**Finding the strain along [010] under uniaxial stress that gives Ta2SiGe (Pmm2) a target Fermi velocity**

Here we search for the strain along [010] under uniaxial stress that brings the Fermi velocity of Ta2SiGe (Pmm2) to 6.994 ×10⁵ m/s within 0.010 ×10⁵ m/s, using PBEsol in VASP. Our choice is restricted to 0, +0.5, +1 and +1.5 %, because these are the only settings at which a run can be done.

We start at 0 % and obtain 6.919 ×10⁵ m/s. With the first run at one end of the range giving too low a value, the search can only continue toward the other end. The next step is +1 %, which yields 7.084 ×10⁵ m/s. Drawing a straight line through the last two points, we expect the target at about +0.45 %. At +0.5 %, the nearest setting we can use, the result is 6.989 ×10⁵ m/s. This is close enough to 6.994 ×10⁵ m/s, so the search is complete after three runs.